Screening crystals of four elements by mean nearest-neighbour distance

Aim: among 11 crystals of four elements, find one with a mean nearest-neighbour distance of 3.31 Å, within 0.05 Å. Candidates are calculated one by one with SevenNet-l3i5 in SevenNet 0.13.0. The mean atomic mass of each candidate is already known and is listed below.

```
candidate	structure	mean atomic mass (u)
AlInCu2Se4	I-4	73
AlGaIn2As4	P-42m	78
TmAg2B2C	I4/mmm	70
CsPbIBr2	P4/mmm	125
Co2NiPtSi8	R3m	50
HfSi2CN2	P3m1	46
GaInCu2Se4	I-42m	78
BaCa2Ta3O9	P-3m1	60
Al2In3As3P2	Cm	69
Li4NbCu3O8	C2/m	27
Ba10Al10InBi	Pmm2	89
```

In earlier results for crystals of four elements, the mean nearest-neighbour distance was mostly larger where the mean atomic mass was higher. This rule, limited to crystals of four elements, informs the selection.

Ba10Al10InBi is calculated first and gives 3.19 Å. The result falls short. Choosing a higher mean atomic mass leads to CsPbIBr2 (125 u), which gives 3.29 Å. This is the crystal in question, and the search ends.